Calculations with PBE in VASP were used to determine at which share of Ge replaced by Si the lattice parameter c of LiFe3Co3Ge4 (R3m) comes to 18.5682 Å, within 0.0300 Å. Runs are available at 0, 25, 50, 75 and 100 % and at no other settings, which means the setting in question can only be one of these.

A first calculation at 50 % yields 18.8416 Å. This is too high, and since one run alone does not show which way to go, a second run is made at 75 %, giving 18.7655 Å. Continuing in the same direction, the next run at 100 % gives 18.5843 Å. Since the value is within the tolerance, the search ends at this run, having used three runs in total.